Dependence of the mean nearest-neighbour distance of AlAs (zinc blende) on thickness of a film with (110) faces, with a search for a set value

This section determines the thickness of a film with (110) faces at which the mean nearest-neighbour distance of AlAs (zinc blende) reaches 2.4320 Å, within 0.0010 Å. The answer is obtained from SevenNet-0 calculations in SevenNet. The available runs are restricted to the settings 6.1, 8.1, 10.1 and 12.2 Å.

The initial run is made at 12.2 Å and gives 2.4538 Å.

Because the initial run was made at the extreme setting and its value was too high, the search could continue in one direction only. At 8.1 Å the value is 2.4419 Å.

The last step brought the result closer without reaching the target. A further step to 6.1 Å gives 2.4321 Å.

With this result the target of 2.4320 Å is met within the tolerance, and the search ends.

The following table summarises every run in the order in which it was carried out.

| thickness (Å) | mean nearest-neighbour distance (Å) |
|---|---|
| 12.2 | 2.4538 |
| 8.1 | 2.4419 |
| 6.1 | 2.4321 |